Among 9 crystals of space group Pm that contain phosphorus, the search looks for a maximum zone-centre phonon frequency without LO shift of 426 cm⁻¹, allowing 10 cm⁻¹. Each candidate is calculated separately with PBEsol in VASP.

The table lists the volume per atom of every candidate, taken from earlier calculations.

```
candidate   volume per atom (Å³)
Al2Ga2AsP3                 20.88
B4PN3                       7.26
Al4PN3                     12.49
Al3SbAs3P                  23.29
Al2Ga2SbP3                 22.18
Al2In2BiP3                 25.37
Ga2Sb2AsP3                 25.70
Al3InP4                    21.58
GaIn3SbP3                  26.16
```

The choice of the next candidate follows a trend from earlier results for crystals of space group Pm that contain phosphorus: where the volume per atom is larger, the maximum zone-centre phonon frequency without LO shift is mostly lower.

The search starts with Ga2Sb2AsP3, which gives 361 cm⁻¹. Since the value is below the target, the search moves to a smaller volume per atom. Al2In2BiP3, at 25.37 Å³, yields 368 cm⁻¹. This is too low, so the next candidate has a smaller volume per atom: Al3SbAs3P, with 23.29 Å³. It gives 395 cm⁻¹. A straight line through the last two results puts the target at a volume per atom of about 20.90 Å³. Of the remaining candidates, Al2Ga2AsP3 comes nearest (20.88 Å³) and gives 430 cm⁻¹. This crystal is the one sought, and the search stops after four runs.